Screening crystals that contain nickel for a target minimum direct gap

This search covers 10 crystals that contain nickel. The target is a minimum direct gap of 0.7 eV, within 0.1 eV. PBEsol calculations in VASP are run for one candidate at a time.

For each candidate, the formation energy is already available from earlier calculations. These values are collected in the following table.

| candidate | structure | formation energy (eV/atom) |
|---|---|---|
| NiCO3 | R-3c | -1.1748 |
| Rb2NiF6 | Fm-3m | -2.2338 |
| Cs4NiPdAs4 | C2/m | -0.4779 |
| NiHgO2 | P2_1/c | -0.5960 |
| TiNiSi | half-Heusler | -0.8193 |
| BaNi2As2O8 | R-3 | -1.4987 |
| BaNi2P2O8 | R-3 | -2.0939 |
| BaV2Ni2O8 | R-3 | -2.1197 |
| NiO2 | I4/m | -0.7454 |
| BaNi2N2O8 | R-3 | -0.7651 |

Earlier results indicate a rule for crystals that contain nickel. Those with a higher formation energy mostly show a smaller minimum direct gap. The search relies on this rule.

1. The calculation for TiNiSi comes first. It yields 1.3 eV.
2. The value is above the target. The next candidate needs a higher formation energy. Cs4NiPdAs4 has -0.4779 eV/atom and gives 0.6 eV.

This crystal fulfils the target of 0.7 eV. The search is complete.